# Finding the strain along [1-100] under uniaxial stress at which Mn2CoCuGe2 (P-6m2) reaches the wanted volume per atom

Using MACE-MPA-0 in MACE, I looked for the strain along [1-100] under uniaxial stress that brings the volume per atom of Mn2CoCuGe2 (P-6m2) to 13.29 Å³, to within 0.01 Å³. I should say that runs are possible at -0.8, 0, +0.8 and +1.6 % and at nothing in between.

I started at 0 %, which gave 13.21 Å³. Up to now the value is too low. It is known that stretching a crystal usually gives it more volume. Following that, the search moves on to +1.6 %, where the result is 13.29 Å³. This result is close enough to 13.29 Å³, so no further runs are needed. The search took two runs in total.